Selecting from crystals of space group P2/m by mean nearest-neighbour distance

We look among 9 crystals of space group P2/m for one whose mean nearest-neighbour distance equals 2.1850 Å to within 0.0200 Å. Each candidate in turn receives an optB86b-vdW calculation in VASP 6.6.1.

The table below gives the known mean atomic mass of each candidate.

| candidate | mean atomic mass (u) |
|---|---|
| FeCo2Pd | 70 |
| FeCo2Pt | 92 |
| HfPtS4 | 84 |
| Si2GeSnO8 | 31 |
| ZrTiC2 | 41 |
| ZrHfCN | 74 |
| ZrHfSe4 | 98 |
| ZrTiGe2 | 71 |
| HfTi2MoC4 | 52 |

For crystals of space group P2/m, previous results indicate that mean atomic mass and mean nearest-neighbour distance mostly rise together, so that a higher mean atomic mass points to a larger mean nearest-neighbour distance. This serves as a guide in the search.

The search starts with HfPtS4. Its mean nearest-neighbour distance is 2.4514 Å.

We are above the target and move to ZrTiGe2, whose mean atomic mass of 71 u is lower. This gives 2.6690 Å.

Here ZrTiGe2 departs from the expected trend and moves away from the target, so more than the mean atomic mass matters. The search continues. Since the result exceeds the target, the next candidate has a lower mean atomic mass. We take Si2GeSnO8 (31 u) and find 1.8304 Å.

A straight line through the last two results puts the target at a mean atomic mass of about 48 u. Among the remaining candidates, HfTi2MoC4 comes nearest (52 u), and it gives 2.1774 Å.

This is the crystal the search looks for, and the search ends after four runs.